For SrF2 (fluorite), the question is which biaxial strain in the (110) plane gives a band gap of 6.861 eV within 0.005 eV. Each run is a PBEsol calculation in the unnamed plane-wave code. The entries for this crystal cover -0.5, 0, +0.5 and +1 % and no other settings.

A first calculation at 0 % yields 6.902 eV. Too high so far. A second run at −0.5 % fixes the direction and gives 6.918 eV. A straight line through the last two runs reaches the target at about +1.28 %. The nearest available setting, +1 %, gives 6.825 eV. Drawing a straight line through the last two runs puts the target near +0.42 %. The closest available setting is +0.5 %, which gives 6.864 eV. This value is close enough to 6.861 eV, so no further runs are needed. Total: four runs.